Which of 9 crystals of space group P-3m1 that contain oxygen has a mean nearest-neighbour distance of 2.368 Å, within 0.005 Å? To find out, I calculated the mean nearest-neighbour distance with r2SCAN in the unnamed plane-wave code for one candidate after another. The table below gives the known mean atomic mass of every candidate.

| candidate | mean atomic mass (u) |
|---|---|
| Zr2TiO6 | 36.3 |
| BaSr2Fe3O9 | 41.6 |
| Bi2O3 | 93.2 |
| Ti3AsO2 | 41.8 |
| Mg2CdO3 | 34.8 |
| Ba3SrNb2O9 | 55.3 |
| MgZnO2 | 30.4 |
| TiSiO4 | 23.3 |
| Ba3ZrRu2O9 | 56.6 |

Among crystals of space group P-3m1 that contain oxygen, the earlier calculations mostly pair a higher mean atomic mass with a larger mean nearest-neighbour distance. I applied this rule only to crystals of space group P-3m1 that contain oxygen when choosing the next candidate.

1. For the first candidate, MgZnO2, I obtained 2.113 Å.
2. The result was below the target, so the next run was Ba3ZrRu2O9, with its higher mean atomic mass of 56.6 u. It gave 2.179 Å.
3. The value lies below the target, so I went on to Bi2O3, whose mean atomic mass is higher (93.2 u). It gave 2.368 Å.

That is the crystal I was looking for: Bi2O3, with 2.368 Å, found in three runs.